For ZrHfSe2O2 (Pmm2), the mean nearest-neighbour distance depends on the pressure. We look for the setting that gives 2.2167 Å, within 0.0020 Å, using rSCAN in VASP 6.6.1. The available settings are limited to 0, 2, 4, 6 and 8 GPa. Other settings cannot be computed.

We start at 0 GPa. The result is 2.2292 Å. Here the result is too high. Since pressure usually brings the atoms closer together, we can tell where to look rather than guess. The next run uses 2 GPa, and it yields 2.2170 Å. We are now within the tolerance, and the search is complete.